# A target maximum atomic spin moment sought within crystals that contain oxygen

From a set of 11 crystals that contain oxygen, a crystal with a maximum atomic spin moment of 4.02 μB (tolerance 0.10 μB) is sought. The calculations are carried out with rSCAN in VASP 6.6.1, for one candidate at a time. All structures used here were previously relaxed with PBE. Earlier calculations provide the density of states near the Fermi level for every candidate, as given in the following table.

| candidate | structure | DOS within 0.2 eV of the Fermi level (states/eV per atom) |
|---|---|---|
| SrRuO3 | I4/mcm | 0.274 |
| La2VMnO6 | P4/mmm | 0.287 |
| TaFePb2O6 | Pmm2 | 0.083 |
| NbRuO4 | Cmmm | 0.387 |
| Ba2TaFeO6 | P4/mmm | 0.140 |
| VCrO4 | Cmmm | 0.334 |
| SrCaRu2O6 | P4/mmm | 0.238 |
| CuSnO3 | C2/m | 0.303 |
| ZnCuO2 | Pmc2_1 | 0.532 |
| TiTaO4 | Cmmm | 0.470 |
| CaRuO3 | cubic perovskite | 0.233 |

Among crystals that contain oxygen, earlier results indicate that a higher density of states near the Fermi level mostly goes with a smaller maximum atomic spin moment. The choice of candidates follows this trend.

Calculated first, ZnCuO2 gives a maximum atomic spin moment of 0.61 μB.

This lies below the target. With its lower density of states near the Fermi level of 0.233 states/eV per atom, CaRuO3 is calculated next and gives 1.47 μB.

Too low. The search turns to TaFePb2O6, whose density of states near the Fermi level of 0.083 states/eV per atom is lower, and finds 4.06 μB.

TaFePb2O6 meets the target, with 4.06 μB, after three runs.